The question is which shear strain between [0001] and [1-100] brings the minimum direct gap of SiC (R3m) to 2.72 eV, within 0.01 eV. It is answered with LDA in SIESTA. The crystal structures were relaxed with PBEsol before these calculations. Values are available at 0, +1.12, +2.25 and +3.38 %. Other settings have no entries.

Run 1 is at 0 %. The result is 2.79 eV. The first run used a setting at one end of the range. Its result was too high. Only settings on one side are left. The next run uses +1.12 % and gives 2.75 eV. By a straight line through the last two points, the target lies at about +2.0 %. Nearest setting: +2.25 %. Result: 2.72 eV. This is within the tolerance. The search ends here.